Which of these 13 crystals of two elements has a Fermi velocity of 10.4 ×10⁵ m/s, within 0.4 ×10⁵ m/s? We calculate the Fermi velocity one candidate at a time with PBEsol in Quantum ESPRESSO. From previous calculations we know the volume per atom for every candidate. Here they are:

```
candidate,volume per atom (Å³)
In2Cu (C2/m),19.829
HfIr3 (Cu3Au type),15.072
Al3Cu (Cu3Au type),14.691
CaTl3 (Cu3Au type),26.835
CuAu3 (Pmm2),15.771
Ni3Pt (Cu3Au type),11.672
PtRh (R-3m),14.261
NiSi2 (fluorite),13.056
CuW (P4/nmm),13.777
HfAl3 (Cu3Au type),16.661
TiIn (P4/mmm),18.385
NbO2 (fluorite),10.084
InAu3 (Pmm2),18.055
```

Earlier results for crystals of two elements show that those with a larger volume per atom mostly have a higher Fermi velocity. We use this to guide the choice.

Starting with Ni3Pt, we get a Fermi velocity of 2.7 ×10⁵ m/s. Too low. Going to a larger volume per atom, we tried In2Cu (19.829 Å³) and got 10.7 ×10⁵ m/s. The search ends with In2Cu, whose result of 10.7 ×10⁵ m/s meets the target. In all, it needed two runs.